We searched for the strain along [0001] under uniaxial stress that brought the density of BaTiO3 (R3m) to 5.893 g/cm³, to within 0.005 g/cm³, using CHGNet 0.3.0+D3(BJ) calculations in the chgnet package. Only a fixed set of settings was available for the simulations: -1.6, -0.8, 0, +0.8 and +1.6 %.

Starting at 0 %, the calculation returned 5.904 g/cm³.

The value so far was too high. Since stretching a crystal usually lowers its density, the next run used +1.6 %, which gave 5.848 g/cm³.

The target lay between the results at 0 % and +1.6 %, so the next run was at +0.8 %, between them. It gave 5.880 g/cm³.

Although 5.893 g/cm³ fell between the values for 0 % and +0.8 %, neither was within the tolerance, and no setting lay between them. 0 % was the closer, giving 5.904 g/cm³. A straight-line estimate between the pair placed the target at about +0.37 %.